# Finding the right biaxial strain in the (001) plane for a chosen volume per atom in Ta (bcc)

The goal is a volume per atom of 18.099 Å³ for Ta (bcc), give or take 0.010 Å³. The question is what biaxial strain in the (001) plane gets there. We use PET-MAD-S 1.6 calculations in UPET to find out. Runs were possible at a fixed set of settings only. These were -1.5, -0.75, 0, +0.75 and +1.5 %.

The search begins at 0 %, with a result of 18.127 Å³. The current value is too high. Here the physics helps, since stretching a crystal usually gives it more volume. The next setting is therefore -1.5 %. It gives 17.982 Å³. Since -1.5 % and 0 % fall on either side of the target, -0.75 % comes next. It yields 18.059 Å³. So the search stops here. The results for -0.75 % and 0 %, which are neighbours, enclose 18.099 Å³. Still, neither is within the tolerance. The closer result belongs to 0 %: 18.127 Å³. A straight line between the two would meet the target at about -0.31 %.